Target lattice parameter a for Ag2Se (Pn-3m): a search over pressure

I search for the pressure that brings the lattice parameter a of Ag2Se (Pn-3m) to 5.469 Å ± 0.002 Å, calculating with LDA in VASP 6.6.1. The settings I can compute are limited to 0, 0.5, 1 and 1.5 GPa.

The first run, at 0.5 GPa, gives 5.502 Å.
So far the result is too high. Because pressure usually shortens the lattice parameters, the next run used 1.5 GPa. It gives 5.469 Å.
This meets the target within the tolerance, which ends the search after two runs.